The aim is to find the strain along [001] under uniaxial stress at which the uniaxial stress of Pt3Ru7 (Amm2) equals 7.845 GPa to within 0.800 GPa. Calculations were performed with PET-MAD-S 1.6 in UPET 0.3.1. Calculations are available only at -2.4, -1.2, +1.2 and +2.4 %.

The search starts at -2.4 %, with a result of -9.099 GPa.

It is known that more stretching needs more tensile stress. As the value so far is too low, the next run used +1.2 % and yielded 3.933 GPa.

From a straight line through the previous two runs, the target is expected at about +2.3 %. The next run was therefore made at +2.4 % and gives 7.809 GPa.

The deviation from the target of 7.845 GPa is within the tolerance, and the search ends after three runs.